Tuning the net spin moment per atom of Co (fcc) by thickness of a film with (001) faces

To find the thickness of a film with (001) faces at which Co (fcc) had a net spin moment per atom of 1.674 μB, within 0.005 μB, a series of RPBE calculations was run in VASP 6.6.1. Before these calculations, the structures had been relaxed using PBEsol. Only the settings 3.5, 8.7, 13.8 and 19 Å were available for the runs.

The first run, at 8.7 Å, gave 1.707 μB. The value lay above the target, but one run did not indicate the direction of change. A second run at 13.8 Å gave 1.688 μB.

Continuing in the same direction as the last step, a run at 19 Å gave 1.674 μB. That value was close enough to 1.674 μB, and no further runs were made. In total the search took three runs.